### Finding the biaxial strain in the (001) plane at which ZrSnPb2O6 (I4mm) reached a chosen volume per atom

Using PBE in CP2K, we searched for the biaxial strain in the (001) plane at which the volume per atom of ZrSnPb2O6 (I4mm) came to 14.95 Å³, within 0.01 Å³. Runs were possible only at the settings -0.5, 0, +0.5 and +1 %, so the calculations were limited to these values.

A first run was made at +0.5 %. It gave 14.86 Å³.

At this point the value was too low. From physics, stretching a crystal usually gives it more volume. Following this, +1 % was run next and gave 14.95 Å³.

This met the target of 14.95 Å³ within the tolerance, so the search was complete.